**Which biaxial strain in the (001) plane brings the density of BaHgPb (C2/m) to a set value?**

For BaHgPb (C2/m), find the biaxial strain in the (001) plane that gives a density of 8.478 g/cm³, to within 0.030 g/cm³. You compute each setting with PBE in CP2K 2026.2. You can run the calculation only at 0, +1.5, +3 and +4.5 %.

The search begins at 0 %, which gives 8.663 g/cm³. The current value is too high. From physics we know that stretching a crystal usually lowers its density, so +3 % is the sensible next choice. It yields 8.302 g/cm³. A linear estimate from the last two runs points to about +1.5 %. You take the closest setting, +1.5 %, and get 8.483 g/cm³. With this result the search is complete.